The pressure at which CdS (zinc blende) reaches the Poisson's ratio I was after

At which pressure does the Poisson's ratio of CdS (zinc blende) come to 0.393, within 0.004? I tried to answer this with PBEsol calculations in Quantum ESPRESSO 7.5. Only the following settings could be computed: 0, 2, 4 and 8 GPa.

At 4 GPa, the result is 0.414. Since the value is too high and one run cannot show the direction, I added a run at 0 GPa. It gives 0.366. A straight line through the last two runs reaches the target at about 2.3 GPa. The nearest setting available is 2 GPa, and it gives 0.394. That is close enough to the target of 0.393, so the search ends after three runs.